Searching point defects in crystals that contain arsenic for a chosen change in volume per atom

We looked among 15 point defects in crystals that contain arsenic for one whose change in volume per atom came to -0.86 %, within 0.20 %, calculating one candidate after another with LDA in GPAW. The distance to the site's neighbours of the candidates had been calculated before, and the values appear in the table below.

| candidate | crystal structure | defect | mean distance to neighbours (Å) |
|---|---|---|---|
| B3SbAs2 | Imm2 | Te-doped, cell of 30 atoms | 2.226 |
| Al6As5P | Cm | Sb-doped, cell of 24 atoms | 2.563 |
| GaAlAs2 | P-4m2 | Ge-doped, cell of 32 atoms | 2.415 |
| AlIn2AsP2 | P3m1 | Si-doped, cell of 24 atoms | 2.515 |
| Al2Ga2As3P | Pm | 8.33% Si | 2.389 |
| Ga3As2P | Imm2 | Se-doped, cell of 30 atoms | 2.529 |
| AlBAs2 | R3m | Si-doped, cell of 28 atoms | 1.986 |
| Al2In2As3P | R3m | Mg-doped, cell of 32 atoms | 2.530 |
| AlGa2AsP2 | P3m1 | S-doped, cell of 24 atoms | 2.438 |
| NiAs2 | Pnnm | 25% Mn | 2.298 |
| Al3Ga4As7 | Cm | Se-doped, cell of 28 atoms | 2.535 |
| TaNbAsP | Imm2 | 20% Ti | 2.516 |
| Ga2AsBr | R3m | 25% S, −0.5% biaxial strain in the (0001) plane | 2.408 |
| AlGa2InAs4 | Cm | Sn-doped, cell of 32 atoms | 2.608 |
| AlGaIn4As6 | P3m1 | Si-doped, cell of 36 atoms | 2.391 |

Earlier results for point defects in crystals that contain arsenic showed that those with a larger distance to the site's neighbours mostly had a larger change in volume per atom, and this guided the choice. Mg-doped Al2In2As3P was calculated first. Its change in volume per atom came to 0.72 %. With the result too high, the next pick was Al2Ga2As3P with 8.33% Si, whose distance to the site's neighbours was smaller at 2.389 Å. It gave -0.06 %. Fitting a straight line to the two latest results gave a distance to the site's neighbours of about 2.244 Å. The nearest remaining candidate, Te-doped B3SbAs2 with 2.226 Å, yielded 1.89 %. The result for Te-doped B3SbAs2 moved away from the target, against the rule of thumb, so the distance to the site's neighbours was not all that counted. The search went on. With the result too high, the next pick was Si-doped AlBAs2, whose distance to the site's neighbours was smaller at 1.986 Å. It gave -0.84 %. This crystal met the target, and the search ended there.